At which strain along [001] under uniaxial stress does the band gap of Sc3Al2InN6 (C2) reach 1.099 eV, within 0.010 eV? PBEsol calculations in VASP 6.6.1 answer this. Runs can be done only at -3, -2, -1 and 0 %.

The first run, at 0 %, gives 1.236 eV. The first run used an end setting of the range and its result was too high, so only settings on one side remain. The next is -2 %, which gives 1.100 eV. The result is close enough to 1.099 eV, and the search ends here.